Suppose we want the band gap of BaTiO3 (cubic perovskite) to be 1.798 eV, within 0.010 eV. At which strain along [111] under uniaxial stress does this happen? We find out through calculations with PBE, run in Quantum ESPRESSO 7.5. The structures used here were not relaxed with the same method but had been relaxed beforehand with PBEsol. Only -3.6, -2.4, -1.2 and 0 % are available as settings for the runs, and any answer must be chosen from among them.

We begin with a first run at 0 %, which gives 1.892 eV. Since the first run sat at the edge of the available settings and its value was too high, all remaining candidates lie on one side. Of these, -2.4 % comes next, and it gives 1.796 eV. That result is close enough to the target, 1.798 eV, and the search ends after two runs. Interpolating between the calculated points, we estimate that the value would be exactly 1.798 eV at roughly -2.35 %.